Screening films that contain gallium for a desired ionisation energy

Which of 14 films that contain gallium has an ionisation energy of 10.47 eV, within a tolerance of 0.10 eV? To answer this, the ionisation energy of individual candidates is calculated in turn with HSE06@PBE in GPAW 26.7.0. The calculations were performed on crystal structures that had first been relaxed with LDA. The band gap of each candidate is known from earlier calculations and is listed in the following table.

```
candidate,crystal structure,film,band gap (eV)
GaBP2(11-20),R3m,7.0 Å,1.4
Ga2InAs3(100),Imm2,8.1 Å,1.6
AlGaInAs3(11-20),–,"8 Å, As at the surface",1.7
RbGaBrF3(100),–,"7 Å, Br at the surface",5.5
AlGa2P3(11-20),P3m1,5.7 Å,1.1
GaAlN2(11-20),P3m1,4.7 Å,2.9
Al2Ga3N5(110),–,"8 Å, Al at the surface",2.9
GaAs(10-10),wurtzite,13.7 Å,1.6
GaIn2AsP2(010),Imm2,12.2 Å,1.7
Al2GaP3(11-20),P3m1,9.6 Å,1.7
GaAl3As4(010),Cm,4.0 Å,2.7
GaInO3(10-10),P6_3/mmc,8.6 Å,2.9
RbGaF4(100),I-4m2,7.4 Å,7.4
AlGaO3(100),C2/m,5.8 Å,5.1
```

The choice of candidates draws on earlier results for films that contain gallium, which indicate that a larger band gap mostly goes together with a higher ionisation energy. Starting with GaAl3As4(010), the calculated ionisation energy is 6.10 eV. This value is too low, so a crystal with a larger band gap is considered next: RbGaF4(100), whose band gap is 7.4 eV. It gives 10.50 eV. With this result, the crystal sought has been found, the target of 10.47 eV having been met after two runs.